Among 15 crystals that contain magnesium, you look for an elastic constant C12 of 76.31 GPa, with a tolerance of 3.00 GPa. The calculations run one by one in the chgnet package with CHGNet 0.3.0. For each candidate we already know the volume per atom from previous calculations, as the table shows.

| candidate | volume per atom (Å³) |
|---|---|
| MgCrO3 (cubic perovskite) | 10.663 |
| Mg2Cd3Te5 (I-4m2) | 35.469 |
| Mg2SeS (P-4m2) | 25.113 |
| MgCd2O3 (P3m1) | 15.520 |
| LuMg (CsCl type) | 25.966 |
| Mg3ZnO4 (Pm-3m) | 9.776 |
| MgZn4CdO6 (P3m1) | 13.110 |
| MgO (rock salt) | 9.642 |
| Mg2Cu (antifluorite) | 20.229 |
| MgZr3 (Cu3Au type) | 22.560 |
| MgSe (rock salt) | 20.775 |
| MgMoPb2O6 (I4/m) | 13.148 |
| MgBe2P2 (P-3m1) | 14.403 |
| MgTe (zinc blende) | 34.437 |
| Mg2Ni (antifluorite) | 19.192 |

We pick candidates with a simple rule that holds for crystals that contain magnesium: a larger volume per atom usually comes with a lower elastic constant C12.

For MgCrO3, the first candidate, you obtain 144.70 GPa. That is too high, so the next candidate has a larger volume per atom: LuMg, with 25.966 Å³. It gives 54.12 GPa. A straight line through the two latest results reaches the target at a volume per atom of about 22.217 Å³. The best match left is MgZr3 (22.560 Å³), and it yields 75.64 GPa. The value is close enough to 76.31 GPa, so this crystal is the answer.